# Screening crystals that contain zinc by electronic permittivity

The question was which of 13 crystals that contain zinc reaches an electronic permittivity of 6.056 within 0.100, and we answered it by calculating one candidate at a time with PBE in VASP. From earlier calculations, the candidates have the following values of band gap.

\begin{tabular}{lrr}
\hline
candidate & structure & band gap (eV) \\
\hline
BaZnNF & P4/nmm & 1.552 \\
MgZnO2 & P4/mmm & 1.433 \\
Zn2SiO4 & I4/mmm & 1.432 \\
ZnPbS2 & P3m1 & 0.928 \\
MgSc4ZnN4F4 & F-43m & 1.849 \\
MgZnCl4 & Cmmm & 3.298 \\
Ta2Zn2O7 & Fd-3m & 1.620 \\
MgZnF4 & Cmmm & 4.799 \\
CdZnS2 & Pmn2\_1 & 1.394 \\
Zn5CdS6 & P31m & 1.831 \\
MgZnGeO4 & Imma & 1.837 \\
Zn3Se2S & Imm2 & 1.349 \\
Mg2Zn2SiGeO8 & Imm2 & 2.305 \\
\hline
\end{tabular}

Since crystals that contain zinc with a larger band gap have mostly shown a lower electronic permittivity in earlier results, the candidates are chosen with this in mind.

1. The first candidate is BaZnNF, whose electronic permittivity comes out as 5.721.
2. As this falls short of the target, we moved to Zn3Se2S, a crystal with a smaller band gap (1.349 eV), which gives 6.863.
3. Since the result is too high, we chose MgZnO2, whose band gap is larger at 1.433 eV, and obtained 4.308.
4. Since the result is too low, we chose CdZnS2, whose band gap is smaller at 1.394 eV, and obtained 6.022.

CdZnS2 meets the target with 6.022, after four runs in total.